One candidate at a time, calculations with PBE in VASP determine the density until one of 11 crystals that contain silicon gives 5.42 g/cm³ within 0.20 g/cm³.

The candidates and their known mean atomic masses are as follows.

```
candidate     structure  mean atomic mass (u)
LuIn2Au2Si        P-4m2                137.77
Al3Si2F          P4/mmm                 26.02
SiN2                 P1                 18.70
CdSi2          P6_3/mmc                 56.19
Si2Sn       cubic Laves                 58.29
Lu2Si2O          I4/mmm                 84.42
KSi2             P4/mmm                 31.76
SiCl5            P6/mmm                 34.22
Si3B2C2            R-3m                 18.56
SiGe2       cubic Laves                 57.78
SiF           CsCl type                 23.54
```

Among crystals that contain silicon, a higher mean atomic mass mostly goes with a higher density, according to earlier results. The search uses this to choose candidates.

A calculation for SiN2, the first candidate, gives a density of 2.61 g/cm³. The result falls short of the target. The search moves to a higher mean atomic mass and takes SiGe2 (57.78 u), which gives 4.96 g/cm³. A straight line through the last two results reaches the target at a mean atomic mass near 65.43 u. Nearest among those left is Si2Sn (58.29 u), with a result of 5.10 g/cm³. Since the value lies below the target, the search picks Lu2Si2O, whose mean atomic mass of 84.42 u is higher. It gives 8.25 g/cm³. The search ends without a match. The results so far and the rule that guides the search place the wanted crystal at a mean atomic mass between 58.29 u and 84.42 u, but no untried candidate falls in that range. The closest result belongs to Si2Sn, at 5.10 g/cm³.